At which biaxial strain in the (0001) plane does the mean nearest-neighbour distance of BN (R3m) reach 1.4306 Å, within 0.0020 Å? Calculations with LDA in SIESTA 5.4.2 answer this. Values are available at -1, 0, +1 and +2 %. Other settings have no entries.

The first run, at 0 %, gives 1.4459 Å.

The last value was too high. It is known that stretching a crystal usually moves its atoms apart. The next run therefore uses -1 %, and the result is 1.4315 Å. The result is within the tolerance, so no further run is needed.